For SiPbC2 (Pmm2), we search for the pressure that brings the density to 6.947 g/cm³, accepting any result within 0.010 g/cm³. All runs use rev-vdW-DF2 in VASP. Runs are available at 0, 0.5, 1, 1.5 and 2 GPa and at no other settings.

We begin at 0 GPa and obtain 6.871 g/cm³. The value obtained so far is too low. Since pressure raises the density, the next run uses 0.5 GPa, which gives 6.944 g/cm³. With this result inside the tolerance, we stop after two runs.